Which of 9 films with (010) faces has an electron affinity of 4.405 eV, within 0.100 eV? To find out, the electron affinity is calculated with HSE06@PBE in GPAW 26.7.0 for one candidate at a time. The crystal structures used here had been relaxed beforehand with PBEsol. The table below lists the band gap of each candidate, as known from earlier calculations.

| candidate | crystal structure | film | band gap (eV) |
|---|---|---|---|
| GaHO2(010) | Pnma | 6.0 Å | 4.729 |
| SrSnO2(010) | P2_1/m | 8.9 Å | 2.822 |
| AlGaBP3(010) | Imm2 | 7.2 Å | 0.972 |
| BaSrI2F2(010) | P2_1/m | 6.8 Å | 4.950 |
| Al3InAs4(010) | Cm | 4.1 Å | 2.453 |
| BaS2(010) | C2/c | 9.4 Å | 2.865 |
| Al2In2BAs5(010) | Cm | 7.9 Å | 1.469 |
| Ge2N2O(010) | Cc | 10.8 Å | 3.248 |
| LiBeBO3(010) | P-1 | 4.0 Å | 5.975 |

Earlier results for films with (010) faces show that those with a larger band gap mostly have a smaller electron affinity. We use this to guide the choice among the candidates. The first candidate is BaSrI2F2(010). Its electron affinity is 1.324 eV. Too low. Following the rule of thumb, we move to a smaller band gap and calculate AlGaBP3(010) (0.972 eV), which gives 4.455 eV. With this value inside the tolerance, the search is complete after two runs, and this crystal is the one sought.